# Selecting from crystals of space group P1 by formation energy

Which of 11 crystals of space group P1 has a formation energy of −2.66 eV/atom, within 0.10 eV/atom? We calculated the formation energy with PBEsol in Quantum ESPRESSO 7.5, one candidate at a time. For each candidate, the volume per atom is known from earlier calculations, as shown in the following table.

```
candidate      volume per atom (Å³)
PtSi3P2                       16.90
Li3AlGa2S3O3                  12.91
AlIn4SbAs3P                   27.46
GeCO4                         12.44
Si3Ge5SnPb                    24.23
ZnCu2GeTe2Se2                 23.89
Ba4Si3GeO12                   16.07
ScAl4GaIn2O12                 11.21
BPSO3                         12.84
AlIn4SbAsP3                   26.27
Mg4Si2GeSnN8                  11.69
```

The choice of candidates followed a trend from earlier results for crystals of space group P1. In these, the volume per atom and the formation energy mostly rise together.

The first candidate is Li3AlGa2S3O3. Its formation energy is −1.59 eV/atom. To lower the result, we chose ScAl4GaIn2O12, whose volume per atom is smaller (11.21 Å³). This gives −2.61 eV/atom. This crystal meets the target of −2.66 eV/atom, and the search ends.